The workflow varies the biaxial strain in the (001) plane for GeO2 (P4_2/mnm). It stops when the calculated band gap is within 0.010 eV of 1.735 eV. All runs use PBEsol in Quantum ESPRESSO. Only the settings -1.6, -0.8, 0, +0.8 and +1.6 % are available for runs.

Run one uses 0 %. It yields 1.574 eV. This value is too low. A single run does not show which direction raises it. A second run is therefore made at +1.6 %. It gives 1.449 eV. A straight line through the last two runs reaches the target at about -2.06 %. The nearest available setting is -1.6 %. The run at -1.6 % gives 1.738 eV. This value lies within the tolerance. The search is complete after three runs.